Question: at which biaxial strain in the (001) plane does the band gap of Ba2ZrTiO6 (P4/mmm) reach 2.44 eV, within 0.01 eV? Answered with LAK calculations in VASP 6.6.1. All geometries come from a prior relaxation with PBE. The available settings are -4.5, -3, -1.5 and 0 %, and no runs can be made at other values.

Starting at 0 %, the result is 2.28 eV. The first run used a setting at one end of the available range, and its value came out too low. Only settings on one side remain, so the next run uses -3 %. It gives 2.40 eV. A straight line through the last two runs reaches the target at about -4.0 %. Nearest available setting: -4.5 %, giving 2.45 eV. That lies close enough to the target of 2.44 eV, and the search stops here after three runs.